Setting the mean nearest-neighbour distance of ZnCd2SeS2 (P3m1) by biaxial strain in the (0001) plane

The target is a mean nearest-neighbour distance of 2.4973 Å for ZnCd2SeS2 (P3m1), within 0.0009 Å. I varied the biaxial strain in the (0001) plane and calculated each setting with Stillinger-Weber in LAMMPS. The runs are limited to 0, +0.75, +1.5 and +2.25 %.

At 0 %, the first result is 2.4823 Å. Right now the value is too low. Since stretching a crystal usually moves its atoms apart, I moved to +0.75 %. The value there is 2.4905 Å.

Drawing a straight line through the last two points puts the target near +1.37 %. The nearest setting I can use is +1.5 %. It gives 2.4973 Å. This one is within the tolerance. The search is finished.